### How to pick, from sheets that contain tin, a crystal with a chosen band gap

Our question: among 13 sheets that contain tin, which one has a band gap of 1.4 eV, to within 0.1 eV? Each candidate is calculated separately with r2SCAN+D3(BJ) in VASP 6.6.1. From earlier calculations, we already know the mean nearest-neighbour distance of each candidate. They are listed here.

```json
[
  {"candidate": "HfSn3S8", "form": "2 layers", "mean nearest-neighbour distance (Å)": 2.56},
  {"candidate": "SnF4", "form": "single layer", "mean nearest-neighbour distance (Å)": 1.95},
  {"candidate": "TaSn3Se8", "form": "2 layers", "mean nearest-neighbour distance (Å)": 2.63},
  {"candidate": "HfSn2Se5S", "form": "2 layers", "mean nearest-neighbour distance (Å)": 2.65},
  {"candidate": "ZrSnTe4", "form": "2 layers", "mean nearest-neighbour distance (Å)": 2.91},
  {"candidate": "CdSnTeSe", "form": "single layer", "mean nearest-neighbour distance (Å)": 2.76},
  {"candidate": "PtSnSe2S2", "form": "2 layers", "mean nearest-neighbour distance (Å)": 2.47},
  {"candidate": "GeSnBi4Se8", "form": "single layer", "mean nearest-neighbour distance (Å)": 2.82},
  {"candidate": "HfSnTe2S2", "form": "single layer", "mean nearest-neighbour distance (Å)": 2.66},
  {"candidate": "ZrSnS4", "form": "3 layers", "mean nearest-neighbour distance (Å)": 2.55},
  {"candidate": "GeSn3Se8", "form": "single layer", "mean nearest-neighbour distance (Å)": 2.65},
  {"candidate": "PtSnS4", "form": "single layer", "mean nearest-neighbour distance (Å)": 2.42},
  {"candidate": "ZrSnSe4", "form": "single layer", "mean nearest-neighbour distance (Å)": 2.69}
]
```

When we look at earlier results for sheets that contain tin, a larger mean nearest-neighbour distance tends to go with a smaller band gap. That gives us a sensible way to choose.

The first candidate is CdSnTeSe, and its band gap comes out as 0.3 eV. We are below the target, so we go to HfSn3S8, whose mean nearest-neighbour distance of 2.56 Å is smaller. This gives 1.2 eV. From a linear estimate through the last two points, the target lay near a mean nearest-neighbour distance of 2.52 Å. The nearest candidate left was ZrSnS4, with 2.55 Å. Its result was 0.5 eV. The rule of thumb did not hold for ZrSnS4, whose result moved away from the target. Other things besides the mean nearest-neighbour distance play a role, so the search goes on. Since the value falls short, we look for a smaller mean nearest-neighbour distance. PtSnS4 has 2.42 Å, and its result is 1.5 eV. This lies within the tolerance, so the search ends with this crystal.